For Al2SiO5 (Pnma), the question is which biaxial strain in the (100) plane gives a volume per atom of 10.449 Å³, within 0.010 Å³. Calculations with r2SCAN, run in VASP 6.6.1, are used to answer it. Calculations are available only at the following settings: -0.8, 0, +0.8 and +1.6 %.

At 0 %, the starting point, the result is 10.366 Å³. Because stretching a crystal usually gives it more volume, a result that is too low tells us which side to search on. The next run uses +1.6 % and gives 10.529 Å³. A straight line through the last two runs reaches the target at about +0.81 %. The nearest available setting is +0.8 %, which gives 10.448 Å³. This meets the target within the tolerance, and the search stops after three runs.